Using OFR2 in VASP, we determine the biaxial strain in the (100) plane at which ZnCu2GeSe4 (I-42m) attains a density of 5.585 g/cm³, to within 0.006 g/cm³. We compute this quantity only at -1, 0, +1 and +2 %.

At 0 %, the calculation yields 5.627 g/cm³. With the current value too high, we turn to +2 %, because stretching a crystal usually lowers its density. This run yields 5.547 g/cm³. A linear estimate from the last two runs puts the target near +1.0 %, so we run at +1 %, the closest available setting, and obtain 5.585 g/cm³. With this value inside the tolerance around the target of 5.585 g/cm³, the search concludes.